Runs with PBEsol in Quantum ESPRESSO determine at which biaxial strain in the (0001) plane the band gap of Sc3GaO6 (R3) comes to 4.20 eV, within 0.01 eV. Only the settings -0.5, 0, +0.5 and +1 % are accessible to the calculations.

The run at −0.5 % comes first and gives 4.36 eV. With the value of the first run too high at the extreme setting, the search can proceed in one direction only. It continues with +0.5 %, giving 4.27 eV.

A straight line through the last two runs reaches the target at about +1.28 %. The nearest available setting, +1 %, gives 4.20 eV. The result is within tolerance, which ends the search after three runs.